This memo sets out a search among 10 chlorine-doped crystals that contain carbon for a substitution energy of 5.14 eV within 0.10 eV, calculating one candidate at a time with PBEsol in the unnamed plane-wave code.

Earlier calculations give the following values of change in volume per atom for the candidates.

\begin{tabular}{lrrr}
\hline
candidate & crystal structure & defect & change in volume (\%) \\
\hline
Ti4TaAl2C3 & R3m & Cl-doped, cell of 40 atoms & 1.1 \\
Nb6AlSiC4 & P-6m2 & Cl-doped, cell of 48 atoms & 2.0 \\
TiVRuC & P-3m1 & Cl-doped, cell of 32 atoms & 2.3 \\
Al4SeC2S & I-4 & Cl-doped, cell of 64 atoms & -0.3 \\
Hf3CN2 & Immm & Cl-doped, cell of 30 atoms & 2.6 \\
Zr2CN & R-3m & Cl-doped, cell of 28 atoms & 3.2 \\
Nb5C2N3 & P-6m2 & Cl-doped, cell of 40 atoms & 1.7 \\
WC & Immm & Cl-doped, −1.5\% biaxial strain in the (110) plane, cell of 32 atoms & 3.6 \\
ZrTa4C5 & R-3m & Cl-doped, cell of 40 atoms & 2.1 \\
W2C & Pbcn & Cl-doped, cell of 24 atoms & 3.7 \\
\hline
\end{tabular}

The selection draws on earlier results for chlorine-doped crystals that contain carbon, in which a larger change in volume per atom has mostly been accompanied by a higher substitution energy. The first calculation, for Cl-doped ZrTa4C5, yields 2.08 eV. This is below the target, so a crystal with a larger change in volume per atom was chosen next: Cl-doped W2C, whose change in volume per atom is 3.7 %. It gives 5.17 eV. This crystal fits the target, and the search stops here.